Among 13 crystals that contain arsenic, one with a mean nearest-neighbour distance of 2.792 Å, within 0.020 Å, is sought. The mean nearest-neighbour distance is calculated for one candidate after another with PBE in GPAW. Each candidate is listed below with its mean atomic mass, known in advance.

```
candidate  structure  mean atomic mass (u)
Ru2SiAs      Heusler                  76.3
Cd3As2         Pn-3m                  97.4
AlIn3As3P         Pm                  78.4
Ga3AsP2       Cmc2_1                  57.7
Al2Ga3As5       Imm2                  63.8
LiCrAsBr        P3m1                  53.4
As2Te3          C2/m                 106.5
CdPb2As2      Cmc2_1                 135.3
Ga8Sb3As5         Cm                  81.1
AlNiPtAs      Pmn2_1                  88.9
BaZn2As2      I4/mmm                  83.6
Cs6AsP         P-6m2                 112.9
GeAs            I4mm                  73.8
```

The choice is guided by earlier results for crystals that contain arsenic, in which those with a higher mean atomic mass mostly have a larger mean nearest-neighbour distance. As the first candidate, Ga3AsP2 is calculated, and its mean nearest-neighbour distance comes out as 2.413 Å. Too low a value is obtained, so the search moves to a higher mean atomic mass. For BaZn2As2, with 83.6 u, the result is 2.770 Å. Linear estimation from the last two results gives a mean atomic mass of about 85.2 u. The nearest remaining candidate, AlNiPtAs (88.9 u), is calculated and gives 2.465 Å. The value obtained for AlNiPtAs does not follow the expected tendency and moves away from the target. The mean atomic mass alone is thus not decisive, and the search proceeds. As the value is too low, Cs6AsP is calculated next, its mean atomic mass being higher at 112.9 u. The result is 3.690 Å. With a straight line through the last two results, the target is placed at a mean atomic mass of about 95.3 u. Of the candidates left, Cd3As2 is nearest, at 97.4 u, and the result is 2.793 Å. The target value of 2.792 Å is reached with this crystal, after five runs in total.